Using PBE+U in VASP, we calculate the formation energy of 12 crystals of three elements in sequence until one reaches −2.41 eV/atom within 0.10 eV/atom. The mean atomic mass of each candidate is already known and listed below.

| candidate | structure | mean atomic mass (u) |
|---|---|---|
| HfFeF7 | P2_1/m | 40.81 |
| EuAu4Sn2 | I4/mcm | 168.18 |
| V2InO4 | I4_1/amd | 40.10 |
| CrTl2F5 | Cmcm | 69.47 |
| KCo2O3 | R-3m | 34.16 |
| TiNi2O5 | C2/c | 30.66 |
| SrMn4O7 | C2/c | 34.95 |
| FeRh3O6 | Cmmm | 46.06 |
| MnI2O7 | Cmcm | 42.07 |
| Gd3Co6Sn5 | Immm | 101.35 |
| MgCrF5 | C2/c | 24.47 |
| LiV8O13 | P1 | 28.29 |

Prior data on crystals of three elements link a higher mean atomic mass with a higher formation energy in most cases. This relation directs the search. The search begins with MgCrF5. Its calculated formation energy is −3.35 eV/atom. Since the value lies below the target, we choose FeRh3O6, a crystal with a higher mean atomic mass (46.06 u). It returns −1.26 eV/atom. Linear estimation gives a mean atomic mass of about 34.18 u for the target. Among the candidates left, KCo2O3 lies nearest at 34.16 u, and its result is −1.37 eV/atom. To lower the result, the search moves to a lower mean atomic mass with LiV8O13 (28.29 u), which gives −2.46 eV/atom. No further candidates need to be examined, since this crystal meets the tolerance.